### How the biaxial strain in the (111) plane can be chosen to give Ni3Pt (Cu3Au type) a set density

Using PBEsol in VASP, we search for the biaxial strain in the (111) plane at which the density of Ni3Pt (Cu3Au type) equals 12.87 g/cm³ to within 0.03 g/cm³. We should keep in mind that runs are possible only at -1, 0, +1 and +2 %.

The first run, at 0 %, gives 13.22 g/cm³. To correct a value that is too high, we use the fact that stretching a crystal usually lowers its density. It points to +1 % as the next setting, for which we find 13.04 g/cm³.

A straight line through the last two runs reaches the target at about +1.9 %. The nearest available setting is +2 %, which gives 12.88 g/cm³. This meets the target of 12.87 g/cm³ within the tolerance, which brings the search to an end.